At which strain along [0001] under uniaxial stress does the maximum zone-centre phonon frequency without LO shift of InAlN2 (P3m1) reach 699 cm⁻¹, within 2 cm⁻¹? We answer this with calculations using PBE in Quantum ESPRESSO. Runs are available at -1, 0, +1 and +2 % and at no other settings.

Our starting point is 0 %, which gives 696 cm⁻¹.

This falls short of the target. To find out which way to move, we make a second run at +1 %, which gives 686 cm⁻¹.

The last step went the wrong way, so we go to the other side, to -1 %. This gives 705 cm⁻¹.

This search does not succeed. The neighbouring settings -1 % and 0 % give results on either side of the target of 699 cm⁻¹, but both are outside the tolerance. The closer result belongs to 0 %, at 696 cm⁻¹. Joining the two results with a straight line, we would expect the target at about -0.3 %.